Searching among films with (101) faces that contain molybdenum for a crystal with a target surface energy

The surface energy is to be calculated with PBEsol in the unnamed plane-wave code, one crystal at a time, until one of 8 films with (101) faces that contain molybdenum is found with a value of 3.590 J/m², within 0.030 J/m². Earlier calculations give the mean nearest-neighbour distance for every candidate, as the following table shows.

```
candidate      crystal structure    film  mean nearest-neighbour distance (Å)
TiNb2Mo3(101)             P4/mmm  12.0 Å                                 2.65
WMo8(101)                 I4/mmm   8.9 Å                                 2.61
TiTa4Mo5(101)             P4/mmm   9.4 Å                                 2.62
Ta5W4Mo(101)              P4/mmm  12.6 Å                                 2.70
CoMo(101)                 P4/mmm  17.0 Å                                 2.54
W4Mo3(101)                I4/mmm   9.3 Å                                 2.62
CaMoO4(101)               I4_1/a   4.7 Å                                 1.84
Ni4Mo(101)                  I4/m   6.0 Å                                 2.40
```

For films with (101) faces that contain molybdenum, earlier results suggest that the mean nearest-neighbour distance and the surface energy mostly rise together. Candidates with a larger mean nearest-neighbour distance are therefore expected to have a higher surface energy.

1. The first run is for W4Mo3(101) and gives 3.986 J/m².
2. Since the value is too high, the next crystal should have a smaller mean nearest-neighbour distance. The choice is CoMo(101), at 2.54 Å, and it yields 2.890 J/m².
3. A straight line through the last two results puts the target at a mean nearest-neighbour distance of about 2.59 Å. Of the remaining candidates, WMo8(101) comes nearest (2.61 Å), and it gives 3.579 J/m².

The deviation is within the tolerance. The crystal sought has therefore been found after three runs.